We look for a density of 3.97 g/cm³, within 0.20 g/cm³, among 9 crystals of three elements, calculating one candidate at a time with PBE in VASP. For guidance we use the mean atomic mass, which is known for all candidates:

| candidate | mean atomic mass (u) |
|---|---|
| Al2GaN3 (P-62m) | 27.6 |
| RbLa2Cl2 (I4/mmm) | 86.8 |
| ZnBe2O3 (P-62m) | 21.9 |
| Zn3Se2S (P2_1) | 64.4 |
| TlPdN (P6_3/mmc) | 108.3 |
| IrGeF6 (Fm-3m) | 47.4 |
| Cd2TeO (P6/mmm) | 92.1 |
| In2SbN (P-4m2) | 91.4 |
| Zr3PdSe4 (Pm-3m) | 87.0 |

Earlier results for crystals of three elements show that those with a higher mean atomic mass mostly have a higher density. We use this to guide the choice. Starting with ZnBe2O3, we get a density of 2.49 g/cm³. Since the value is too low, the next candidate has a higher mean atomic mass: IrGeF6 with 47.4 u, giving 4.92 g/cm³. Fitting a straight line to the last two points suggests a mean atomic mass of about 37.4 u. The candidate closest to that is Al2GaN3 (27.6 u): 2.96 g/cm³. After three runs, we stop. The results and the search rule point to a mean atomic mass between 27.6 u and 47.4 u for the wanted crystal. No candidate left untried has a value there. The nearest we found was 4.92 g/cm³, for IrGeF6.